Which of 14 crystals that contain aluminium has an elastic constant C11 of 374.51 GPa, within 10.00 GPa? We calculate the elastic constant C11 one candidate at a time with MACE-MPA-0 in MACE. From earlier calculations, the candidates have the following values of formation energy.

\begin{tabular}{lrr}
\hline
candidate & structure & formation energy (eV/atom) \\
\hline
YScAl2O6 & P4/mmm & -3.171 \\
Li4AlCu2Ag & R-3m & -0.084 \\
BaHfAl2O6 & P4/mmm & -2.970 \\
Hf3Ta3Al2C4 & P3m1 & -0.706 \\
TiAlNiRh & P4mm & -0.736 \\
AlGaInSb3 & P3m1 & -0.136 \\
Al3Ni & Cu3Au type & -0.222 \\
Zr2NbAl3N6 & P3m1 & -1.209 \\
GdAl3Ni & I4mm & -0.571 \\
TiAlCu & P3m1 & -0.056 \\
ZrVAl6 & P4/mmm & -0.302 \\
Al9CuAgIr & P4mm & -0.148 \\
AlGaAg2S4 & I-42m & -0.613 \\
La2Al8Ni & P4/mmm & -0.363 \\
\hline
\end{tabular}

We are guided by a trend from earlier results for crystals that contain aluminium: a higher formation energy mostly comes with a lower elastic constant C11.

We start with AlGaAg2S4, which gives 70.94 GPa. Since the value falls short, we try BaHfAl2O6, whose formation energy is lower at -2.970 eV/atom. It gives 274.15 GPa. The result is below the target. Next is YScAl2O6, with a lower formation energy of -3.171 eV/atom, giving 367.19 GPa. With this result the crystal meets the target of 374.51 GPa, and we stop after three runs.